**Dependence of the volume per atom of ScB2 (P6/mmm) on the strain along [1-100] under uniaxial stress and search for a target value**

For ScB2 (P6/mmm), the strain along [1-100] under uniaxial stress is sought at which a volume per atom of 9.957 Å³ is obtained, with a tolerance of 0.005 Å³. All runs were carried out with MACE-MPA-0 in MACE. Runs are possible at -1.5, -1, -0.5 and 0 % only, and no other settings were considered.

The initial run is performed at 0 % and gives 10.025 Å³.

It is known that stretching a crystal usually gives it more volume. With the value so far too high, -0.5 % was therefore calculated next, giving 9.992 Å³.

The straight line through the two latest values crosses the target at roughly -1.03 %. Accordingly, -1 % is chosen as the nearest available setting, and 9.958 Å³ is obtained.

The result therefore agrees with the target of 9.957 Å³ within the tolerance, so no further runs were made. In total, three runs were required.